For HfSe2 (CdI2 type), the share of Se replaced by Te is sought at which the lattice parameter c comes to 6.425 Å (within 0.030 Å). Calculations with r2SCAN+D3(BJ) in VASP were used for this. Runs can only be performed at the following settings: 0, 25, 50, 75 and 100 %.

At 0 %, a value of 6.200 Å is obtained. The first run was made at an extreme of the available settings, and its result was too low. Only settings on one side therefore remain, so 50 % was tried next. This gave 6.560 Å. From a straight line through the two most recent results, the target should be met near 31 %. The run was made at 25 %, the nearest possible setting, giving 6.417 Å. The result is close enough to the target of 6.425 Å, and three runs were needed in total.